This section follows a search among 11 crystals that contain zinc for a band gap of 1.069 eV, within 0.200 eV, in which the candidates are calculated one at a time with RPBE in Quantum ESPRESSO.

Previous calculations have already established the formation energy of the candidates, and these values are listed here.

| candidate | structure | formation energy (eV/atom) |
|---|---|---|
| ZnO | P4_2/mnm | −1.3229 |
| ZnPt3 | Cu3Au type | −0.3184 |
| ZnO | zinc blende | −1.3299 |
| ZnO | rock salt | −1.1630 |
| ZnS | P6_3mc | −0.7763 |
| ZnAl2O4 | spinel | −2.4380 |
| ZnO | wurtzite | −1.3376 |
| ZnBe5 | P6/mmm | 0.1326 |
| Zn2CuAu | Heusler | −0.1462 |
| ZnGeN2 | P3m1 | 0.1447 |
| MgZnAl4O8 | F-43m | −2.6162 |

Earlier results for crystals that contain zinc show that those with a higher formation energy mostly have a smaller band gap. This guides the choice among the candidates.

A first calculation, for ZnO (rock salt), gives 0.841 eV. Being too low, this points towards a lower formation energy. The candidate ZnO (P4_2/mnm), with a formation energy of −1.3229 eV/atom, gives 0.994 eV. This is the crystal that was sought, and the search ends here.